Goal: find the strain along [1-100] under uniaxial stress at which Al4TeSeS2 (P3m1) has a mean nearest-neighbour distance of 2.433 Å, give or take 0.001 Å. Method: PBE+D3(BJ) in VASP 6.6.1. Calculations were possible at -1.5, -0.75, 0, +0.75 and +1.5 %, and at no other settings.

At 0 % the result is 2.438 Å. The value so far is too high. Since stretching a crystal usually moves its atoms apart, the next run goes to −1.5 %, which gives 2.427 Å. Drawing a straight line through the last two results puts the target near −0.68 %. I ran the nearest setting, −0.75 %, and got 2.432 Å. Done. At −0.75 % the result is 2.432 Å, within range of 2.433 Å, after three runs.

Here are all the runs described above, in the order they were made.

```
strain (%),mean nearest-neighbour distance (Å)
0,2.438
-1.5,2.427
-0.75,2.432
```